**Target volume per atom for GaInAsN (Pmm2): a search over biaxial strain in the (100) plane**

Question: what biaxial strain in the (100) plane gives GaInAsN (Pmm2) a volume per atom of 18.988 Å³, within 0.020 Å³? The runs below use PET-OMat-S as implemented in UPET. I can run calculations only at the following settings: -3, -2, -1 and 0 %.

My first run is at 0 %. It gives 19.465 Å³. So far the result is too high. Because stretching a crystal usually gives it more volume, the next run used −1 %. It gives 19.331 Å³. The linear estimate from the last two runs is about −3.6 %. I run the closest setting, −3 %, and get 18.977 Å³. This run, at −3 % with 18.977 Å³, meets the target. I stop here after three runs.